At which strain along [0001] under uniaxial stress does the birefringence of BP (wurtzite) come to 0.0608, within 0.0030? I answered this with PBEsol calculations in the unnamed code. The available settings are -3.6, -2.4, -1.2 and 0 %. No runs are possible between or beyond these values.

I began with a run at -3.6 % and got 0.0277.

The first run, made at the limit of the available settings, produced a value that was too low. All remaining candidates therefore lay on one side of it, and of these I took -2.4 %, which gave 0.0443.

The last two runs put the target at about -1.2 % on a straight line. At -1.2 %, the nearest available setting, I got 0.0629.

Since this lies within the tolerance, no further runs were needed. The search took three runs in total.